This search goes through 12 crystals of space group P3m1 to find one with an elastic constant C44 of 54.5 GPa, within 2.0 GPa. The elastic constant C44 is calculated with PET-OMat-S in UPET, one candidate at a time. Earlier calculations give the mean nearest-neighbour distance of each candidate, listed in the table below.

| candidate | mean nearest-neighbour distance (Å) |
|---|---|
| AlPtIr | 2.55 |
| Be3HgSeS3 | 2.19 |
| Mg2HgTe3 | 2.83 |
| Si3Ge4Pb | 2.47 |
| Al2GaPt2 | 2.54 |
| Ge4SnC | 2.29 |
| Al2B2AsN3 | 1.73 |
| AlGa2Sb2As | 2.59 |
| AlGaBP3 | 2.18 |
| Al6AsP5 | 2.39 |
| GaIn2N3 | 2.07 |
| InAu2PdSn | 2.77 |

Here a trend helps: among crystals of space group P3m1, a larger mean nearest-neighbour distance mostly goes with a lower elastic constant C44, according to earlier results. This guides which candidate to try next.

We begin with AlGaBP3. Its calculated elastic constant C44 is 51.0 GPa.

That falls short, so the next candidate is GaIn2N3, with a smaller mean nearest-neighbour distance of 2.07 Å. Its result is 53.5 GPa.

This crystal matches the target, which ends the search after two runs.